## Tuning the Fermi velocity of Si2GeC (R3m) through the strain along [0001] under uniaxial stress

The Fermi velocity of Si2GeC (R3m) is to be brought to 6.2 ×10⁵ m/s, within 0.1 ×10⁵ m/s, by choice of the strain along [0001] under uniaxial stress. Runs at several settings are calculated with PBE in VASP. Only the settings -0.5, 0, +0.5 and +1 % can be used for the runs.

A first run at +1 % gives 6.4 ×10⁵ m/s. Too high a value was returned by the first run, made at an extreme setting. This left settings on a single side, of which +0.5 % was taken next. It gave 6.2 ×10⁵ m/s. With this, the target of 6.2 ×10⁵ m/s is met within the tolerance, and the search is ended.